The aim is to find the biaxial strain in its plane at which SnO (single layer) has an ionisation energy of 5.234 eV, to within 0.010 eV. Runs are made with PBE in Quantum ESPRESSO. Possible runs are restricted to the settings -2, -1, 0, +1 and +2 %.

A first calculation at 0 % gives 5.359 eV. The result lies above the target. To find the direction, a second point is calculated at +2 %. It gives 5.241 eV. This is within the tolerance, so the search stops here.